The question addressed here is which of 13 crystals that contain magnesium has a band gap of 0.616 eV, within 0.100 eV. The band gap is calculated with PBEsol in GPAW 26.7.0, one candidate at a time. The crystal structures used here had previously been relaxed with LDA. The table below lists the candidates together with their mean atomic masses, which are already known.

| candidate | mean atomic mass (u) |
|---|---|
| MgAg2Pt2Pb (Imm2) | 139.57 |
| MgMn2S4 (spinel) | 37.49 |
| MgMn2Se4 (spinel) | 64.30 |
| Mg2ZnO3 (P-3m1) | 27.00 |
| Mg2SeS (P3m1) | 39.91 |
| MgSn2O4 (Imma) | 46.53 |
| MgSn2O4 (C2/m) | 46.53 |
| MgZn3Be2Se6 (P31m) | 59.36 |
| MgV2O6 (C2/m) | 24.69 |
| MgHgSe2 (R3m) | 95.71 |
| MgZn2O3 (Cm) | 33.84 |
| MgSiO3 (C2/m) | 20.08 |
| MgPbS2 (R3m) | 73.91 |

Among crystals that contain magnesium, a higher mean atomic mass has mostly gone with a smaller band gap in earlier results, and the search makes use of this.

The first candidate is MgZn2O3, whose band gap comes out as 1.432 eV. As the value exceeds the target, the next candidate is chosen with a higher mean atomic mass. This is MgSn2O4 (Imma) (46.53 u), which yields 0.668 eV. The result matches the target of 0.616 eV, so this is the crystal that was looked for.